Among 16 crystals that contain arsenic, which has a band gap of 5.46 eV, within 0.20 eV? To find out, we calculated the band gap of one candidate at a time with r2SCAN0 in VASP 6.6.1. Before these calculations, the structures were relaxed with a different method, PBE.

The following table gives the known mean atomic mass of each candidate.

```
candidate	mean atomic mass (u)
VBi2AsO8 (I-4)	56
Ga2SbAs (P-4m2)	84
Al2SbAs (P-4m2)	63
Li3GaMo2As2O14 (P-1)	30
GaBAs2 (R3m)	58
GaIn2As3 (I-4m2)	87
Ga3As2P (I-4m2)	65
In4AsP3 (Amm2)	78
Ga2AsP (P-4m2)	61
AlGaIn2As4 (Pmm2)	78
RuAs2 (Pnnm)	84
Li3InMo2As2O14 (P-1)	32
GaInAs2 (R3m)	84
RbMg2AsS (I-4m2)	48
Al2In3As2P3 (Cm)	64
GaInAs2 (P3m1)	84
```

In earlier results for crystals that contain arsenic, the mean atomic mass and the band gap mostly move in opposite directions, so that a higher mean atomic mass goes with a smaller band gap. We use this to pick candidates.

1. The first candidate is GaIn2As3, whose band gap comes out as 1.04 eV.
2. This is below the target, so we turned to Li3InMo2As2O14, whose mean atomic mass of 32 u is lower. Its result is 5.42 eV.

This crystal is the one we were looking for, and the search ends here.